### Tuning the in-plane stress of SiGeO4 (P-42_1m) by biaxial strain in the (100) plane

This exercise finds the biaxial strain in the (100) plane giving SiGeO4 (P-42_1m) an in-plane stress of -11.506 GPa, within 1.000 GPa. All runs are PBEsol calculations in GPAW. The calculations can be set up for the following settings and no others: -2.4, -1.2, +1.2 and +2.4 %.

A first run at +1.2 % returns 5.739 GPa.
So far the result is too high. We know that more stretching needs more tensile stress. This points to -2.4 % as the next setting, which gives -11.473 GPa.
This meets the target of -11.506 GPa within the tolerance, and the search stops.